# Screening crystals that contain silicon for a chosen effective hole mass

The task is to find, among 12 crystals that contain silicon, a crystal with an effective hole mass of 0.30 mₑ, give or take 0.07 mₑ. We compute the candidates one by one with PBE in VASP 6.6.1.

Earlier calculations provide the following values of minimum direct gap for the candidates.

| candidate | minimum direct gap (eV) |
|---|---|
| Ti2Pt2SiGe (R3m) | 1.2 |
| BeCdSi2P4 (I-4) | 1.5 |
| Si3SnO8 (P3m1) | 3.1 |
| SiPbC2 (R3m) | 0.7 |
| Mg2SiCO6 (R32) | 4.5 |
| Zr2SiGeO8 (Cmmm) | 1.2 |
| Zr3Si3N8 (R3) | 2.4 |
| ZrSi3O8 (P2/m) | 1.3 |
| Si4GePbN8 (Pm) | 1.6 |
| ZnAl6SiN8 (Pm) | 3.8 |
| TiSiC2 (P-4m2) | 0.4 |
| SiGe3O8 (Cmmm) | 1.9 |

Earlier results for crystals that contain silicon show that a larger minimum direct gap mostly goes with a larger effective hole mass. This guides the choice.

The search begins with Ti2Pt2SiGe. The result is 0.69 mₑ.

Since the result is too high, the next candidate has a smaller minimum direct gap: SiPbC2, at 0.7 eV, giving 0.24 mₑ.

The result meets the target of 0.30 mₑ, so this is our crystal.